We looked for a crystal with a Debye temperature of 403.3 K, within 10.0 K, among 12 crystals of space group Cmcm. Each candidate was calculated in turn with PBEsol in the unnamed plane-wave code. The values of the mean atomic mass, known in advance for each candidate, are collected below.

```
candidate  mean atomic mass (u)
ScZnAu                    102.4
NiMoO4                     36.4
TiNb2N3                    45.9
ZrPb2                     168.5
RbPbI3                    134.7
Li2CrO4                    18.6
Hf3AlC                    114.9
ZrTiGe                     70.6
KAg2I3                    105.9
RbAg2I3                   113.7
CsAg2I3                   121.6
Ti3Ru                      61.2
```

Among crystals of space group Cmcm, a higher mean atomic mass had mostly gone with a lower Debye temperature in earlier results. The choice of candidates followed this trend.

1. For TiNb2N3, the first candidate, the Debye temperature was 769.2 K.
2. This was too high, so a crystal with a higher mean atomic mass was taken next: CsAg2I3, whose mean atomic mass was 121.6 u. It gave 99.5 K.
3. A linear estimate from the last two results placed the target near a mean atomic mass of 87.3 u. The closest remaining candidate was ScZnAu, with 102.4 u, which gave 262.0 K.
4. By a linear estimate through the last two results, the target lay at a mean atomic mass of about 85.7 u. Of those not yet calculated, ZrTiGe, at 70.6 u, came closest. It gave 404.5 K.

With this, the crystal in question had been found, and the search concluded.